Here the aim is to find, among 14 films with (11-20) faces, one with a surface energy of 1.03 J/m², within 0.09 J/m². The calculations use r2SCAN in VASP and cover one candidate at a time.

The following table collects known values. It lists the mean nearest-neighbour distance of each candidate, as found in earlier calculations.

```
candidate,crystal structure,film,mean nearest-neighbour distance (Å)
Zr2HfS6(11-20),P-3m1,9.4 Å,2.486
MgCdAsCl(11-20),P3m1,8.8 Å,2.517
PdAs2O6(11-20),P-31m,9.8 Å,1.821
Cd2SeS(11-20),R-3m,7.8 Å,2.589
HfSiC2(11-20),P3m1,5.0 Å,1.907
CuRhO2(11-20),R-3m,4.6 Å,1.858
AlGa2As3(11-20),P3m1,8.0 Å,2.433
NaBiF4(11-20),R-3m,4.0 Å,2.197
ZnCdTe2(11-20),P3m1,8.8 Å,2.656
Ag2F(11-20),CdI2 type,4.4 Å,2.410
Ba2Li2CS(11-20),P-6m2,8.3 Å,2.404
CdO(11-20),wurtzite,5.5 Å,2.142
PtRu(11-20),WC type,4.1 Å,2.492
TiMoC2(11-20),R-3m,6.1 Å,2.050
```

For films with (11-20) faces, a larger mean nearest-neighbour distance mostly goes with a lower surface energy. The search uses this as a guide.

1. The search starts with TiMoC2(11-20). It gives 3.08 J/m².
2. Since this is too high, ZnCdTe2(11-20) is chosen next. Its mean nearest-neighbour distance, 2.656 Å, is larger. It gives 0.22 J/m².
3. A straight line through the last two results puts the target at a mean nearest-neighbour distance of about 2.484 Å. Of the candidates left, Zr2HfS6(11-20) comes nearest, at 2.486 Å. It gives -0.16 J/m².
4. The result for Zr2HfS6(11-20) moved away from the target. This goes against the rule of thumb. So the mean nearest-neighbour distance is not all that counts. The search goes on. Since the result is too low, CdO(11-20) is chosen next for its smaller mean nearest-neighbour distance of 2.142 Å. Its calculated value is 0.97 J/m².

This crystal fits. Four runs were made in all.